Here we go through 10 films with (010) faces, calculating the electron affinity of one at a time with PBEsol in VASP 6.6.1, until one reaches 3.6 eV within 0.1 eV. The table below lists the band gap of each candidate, taken from earlier calculations.

| candidate | crystal structure | film | band gap (eV) |
|---|---|---|---|
| AlGa2As3(010) | Imm2 | 12.1 Å | 0.826 |
| GaIn2SbAs2(010) | Cm | 6.4 Å | 0.202 |
| CaLiN(010) | Pnma | 7.3 Å | 0.754 |
| Si2Ge3Sn(010) | Cm | 6.1 Å, H-capped | 1.343 |
| GaAlN2(010) | Cm | 7.9 Å | 2.215 |
| Li4BrCl3(010) | C2/m | 7.3 Å | 4.859 |
| Na2CdCl4(010) | Pbam | 5.9 Å | 3.983 |
| ZrHfO4(010) | Pmmn | 5.4 Å | 2.523 |
| AlInAsP(010) | Cc | 8.2 Å | 1.273 |
| Ga3AlN4(010) | Cm | 7.9 Å | 1.942 |

In earlier results for films with (010) faces, a larger band gap usually came with a smaller electron affinity. The search makes use of this. We start with AlInAsP(010), which gives 4.1 eV. This is too high, so we go to a crystal with a larger band gap: Ga3AlN4(010), whose band gap is 1.942 eV. It gives 3.9 eV. A straight line through the last two results puts the target at a band gap of about 2.946 eV. Of the crystals left, ZrHfO4(010) comes nearest, at 2.523 eV, and gives 2.2 eV. A straight line through the last two points reaches the target at a band gap near 2.045 eV. The best match left is GaAlN2(010), with a band gap of 2.215 eV, which gives 3.6 eV. This crystal is the one we were looking for.